# Locating a crystal with a chosen longitudinal speed of sound among crystals that contain lutetium

We look for a crystal among 10 crystals that contain lutetium whose longitudinal speed of sound is 6.70 km/s, to within 0.07 km/s. Each candidate is calculated separately with MACE-MPA-0+D3(BJ), using MACE. Earlier calculations already give the mean nearest-neighbour distance for every candidate. These values are collected in the following table.

| candidate | mean nearest-neighbour distance (Å) |
|---|---|
| LaLuAl2O6 (P-3m1) | 1.94 |
| LuTaSi2O8 (I-4) | 1.74 |
| LuAlGa2O6 (R3) | 1.94 |
| LuScO3 (R32) | 2.12 |
| K2LaLuTe4 (C2/m) | 3.17 |
| LuScO3 (C2/m) | 2.13 |
| LuYTa2O8 (P2) | 1.98 |
| LuYSi2O7 (C2) | 1.74 |
| Lu2ScGaO6 (P-6m2) | 2.03 |
| Lu3GaO6 (R3) | 2.08 |

To guide the choice, we rely on a trend seen in earlier results for crystals that contain lutetium: where the mean nearest-neighbour distance is larger, the longitudinal speed of sound is mostly lower.

1. The first calculation, for Lu3GaO6, gives 5.26 km/s.
2. We are below the target and go to a smaller mean nearest-neighbour distance: the calculation for LuYSi2O7, with a mean nearest-neighbour distance of 1.74 Å, yields 6.71 km/s.

Hence this crystal is the one we set out to find, and the search ends.